The target is a formation energy of −3.03 eV/atom, with a tolerance of 0.06 eV/atom, among 13 crystals that contain cadmium. Each candidate is calculated separately with r2SCAN in GPAW. The mean nearest-neighbour distance of each candidate is already known from earlier calculations:

```
candidate            mean nearest-neighbour distance (Å)
ZnCdSn2O6 (R3)                                     2.054
CdBiS2Br (C2/m)                                    2.647
Sr4MgCdSi4O14 (P-4)                                1.809
CaCd2P2 (P-3m1)                                    2.694
Cd4P6ICl (C2)                                      2.434
SrCd2Ge2 (I4/mmm)                                  2.820
InCd2AuSe4 (I-42m)                                 2.622
GaInCdSe4 (P222)                                   2.490
Hf5Cd (P-62m)                                      3.110
CdCS3 (R-3c)                                       1.906
ZnCdSeS (Pmc2_1)                                   2.430
ZnCd3O4 (P-6m2)                                    2.176
ZnCdO2 (P3m1)                                      2.014
```

Among crystals that contain cadmium, a larger mean nearest-neighbour distance has mostly gone with a higher formation energy in earlier results, so the next candidate is chosen accordingly.

I started with InCd2AuSe4 and got a formation energy of −0.56 eV/atom. Too high. The next candidate is Sr4MgCdSi4O14, whose mean nearest-neighbour distance is smaller at 1.809 Å, and it gives −3.04 eV/atom. With this result inside the tolerance, the search is complete after two runs.